This memo tracks a search through 14 crystals that contain tellurium for a longitudinal speed of sound of 3.17 km/s, within 0.06 km/s. Each candidate is run separately with PET-MAD-S 1.6+D3(BJ) in UPET. We already have the mean atomic mass for all candidates, as shown in the table.

| candidate | structure | mean atomic mass (u) |
|---|---|---|
| MgZnCd2Te4 | I-4 | 103.11 |
| AlCdAgHgTe4 | I-4 | 119.78 |
| PdPtTe4 | P2_1/c | 135.32 |
| ZnTe | R3m | 96.49 |
| Ga6Cu2As3PTe4 | Fmm2 | 81.97 |
| Al2Ag2TeSe3 | C2 | 79.28 |
| Mg2CdHg3Te6 | C2 | 127.37 |
| Al2Cu2TeSeS2 | P1 | 56.47 |
| ZnCd4Te4Se | I-4m2 | 110.44 |
| Zn5Te3Se2 | R3m | 86.76 |
| GeSnTeS3 | P1 | 69.19 |
| Cd3Hg2Te5 | R3m | 137.64 |
| Hg4TeSe3 | P-43m | 145.86 |
| Cd2Hg2Te3Se | Cm | 135.97 |

Within crystals that contain tellurium, the longitudinal speed of sound is mostly lower when the mean atomic mass is higher, based on earlier results. We lean on that here. Our first run is on ZnCd4Te4Se, which gives 3.32 km/s. Since the value is too high, we try AlCdAgHgTe4, which has a higher mean atomic mass of 119.78 u. Result: 3.20 km/s. The search ends here after two runs: AlCdAgHgTe4 gives 3.20 km/s, within tolerance of the target of 3.17 km/s.